**Tuning the lattice parameter b of Ba2LaTaO6 (C2/m) by pressure**

At what pressure does Ba2LaTaO6 (C2/m) have a lattice parameter b of 5.9976 Å, within 0.0080 Å? PBEsol runs in the unnamed code are used to find out. Runs are possible only at 0, 2.5, 5 and 10 GPa.

At 0 GPa, the first result is 6.0457 Å. Because pressure usually shortens the lattice parameters, a value that is too high calls for a move toward 5 GPa. There the result is 5.9591 Å. By a linear estimate, the target lies near 2.8 GPa. The next run uses the nearest setting, 2.5 GPa, and returns 6.0013 Å. That is within the tolerance of the target, so the search ends.